Here the question is at which strain along [100] under uniaxial stress the density of WMo3S8 (Imm2) comes to 5.88 g/cm³ (within 0.01 g/cm³). Calculations with PBE+D3(BJ) in VASP provide the answer. Runs are available at -1.5, -0.75, 0, +0.75 and +1.5 % and at no other settings.

At 0 %, the starting point, the result is 5.82 g/cm³. The value so far is too low. Since stretching a crystal usually lowers its density, the next run moved to −0.75 %, which gave 5.85 g/cm³.

The linear estimate based on the last two runs is about −1.50 %. Running at −1.5 %, the nearest setting on offer, gives 5.88 g/cm³. This meets the target of 5.88 g/cm³ within the tolerance, which concludes the search.